## Matching a band gap specification within crystals of three elements

Using ABINIT 10.8.3 with LDA, 14 crystals of three elements are screened one at a time for a band gap of 0.97 eV, within 0.10 eV. The crystal structures had been relaxed with PBEsol before these calculations.

Known values of mean atomic mass for all candidates are given in the following table.

```
candidate             mean atomic mass (u)
NaRhO2 (R-3m)                           39
Ba3In2O6 (I4/mmm)                       67
Mo2SiC (P-6m2)                          58
TaAlO4 (I4_1md)                         45
HfSeO (half-Heusler)                    91
Nb3Al2W3 (R32)                         111
Hg4Se3S (P-4m2)                        134
ZnGeO2 (Pm)                             43
TaNbO5 (Cm)                             51
Li7SbO6 (R3)                            19
NaNO2 (Imm2)                            17
ScAl2Ni3 (P-3m1)                        46
Ta3Nb3Al2 (R32)                        109
Mg3Se2S (P3m1)                          44
```

For crystals of three elements, earlier results link a higher mean atomic mass to a smaller band gap in most cases. The choice of candidates follows that trend.

1. Starting with Li7SbO6 gives a band gap of 3.67 eV.
2. That is too high, so a crystal with a higher mean atomic mass is next: Ta3Nb3Al2, with a mean atomic mass of 109 u. It gives 0.00 eV.
3. On a linear estimate, the target corresponds to a mean atomic mass of about 85 u. Running HfSeO, the closest remaining candidate at 91 u, gives 0.89 eV.

Target of 0.97 eV met. This crystal is the one the search was after.